We search among 15 crystals that contain hafnium for one with a formation energy of -2.285 eV/atom within 0.060 eV/atom, computing one candidate at a time with rVV10 in VASP.

We take the volume per atom of each candidate from earlier calculations and collect it in the table below.

| candidate | volume per atom (Å³) |
|---|---|
| Hf2SeS3 (Cm) | 23.5 |
| HfSiGe2 (P-4m2) | 25.8 |
| HfS2 (CdI2 type) | 22.7 |
| HfTiS6 (Pm) | 20.1 |
| HfNiPbO4 (I4mm) | 13.1 |
| HfGeN2 (R3m) | 13.8 |
| HfTiN2F2 (P-4m2) | 11.0 |
| HfVSe2S2 (P3m1) | 21.9 |
| HfTiTe6 (Pm) | 29.6 |
| HfMoTe4 (Pm) | 29.1 |
| HfTiN2 (R3m) | 13.7 |
| HfSe2 (R-3m) | 26.5 |
| HfVS4 (C2/m) | 20.4 |
| HfSnSe2S2 (P3m1) | 24.9 |
| HfVSe4 (P-3m1) | 23.5 |

The choice follows a trend seen in earlier results for crystals that contain hafnium. Those with a larger volume per atom mostly also have a higher formation energy.

For HfVS4, the first candidate, we obtain a formation energy of -1.273 eV/atom.

This is too high, so we take a crystal with a smaller volume per atom next: HfTiN2F2, whose volume per atom is 11.0 Å³. It gives -2.244 eV/atom.

With -2.244 eV/atom, HfTiN2F2 reaches the target of -2.285 eV/atom. We stop after two runs.